### Solving for biaxial strain in the (0001) plane: the mean nearest-neighbour distance of ScTaMn4 (P-6m2)

At which biaxial strain in the (0001) plane does the mean nearest-neighbour distance of ScTaMn4 (P-6m2) reach 2.5018 Å, within 0.0006 Å? PBEsol calculations in Quantum ESPRESSO 7.5 answer this. Runs are possible at 0, +0.8, +1.6 and +2.4 %, and at no other setting.

The search begins at 0 %, which gives 2.4930 Å. The current result is too low. We use the fact that stretching a crystal usually moves its atoms apart and choose +0.8 % as the next setting. This run gives 2.4971 Å.

The linear estimate from the last two runs points to about +1.72 %. We run at +1.6 %, the closest available setting, and obtain 2.5001 Å. The last two runs, joined by a straight line, reach the target near +2.05 %. The run at +2.4 %, the nearest setting, returns 2.5030 Å. We find no setting that satisfies the tolerance. The target 2.5018 Å falls between the results of the adjacent settings +1.6 % and +2.4 %. The nearer one is +2.4 %, at 2.5030 Å, and a straight line through both results crosses the target at about +2.07 %.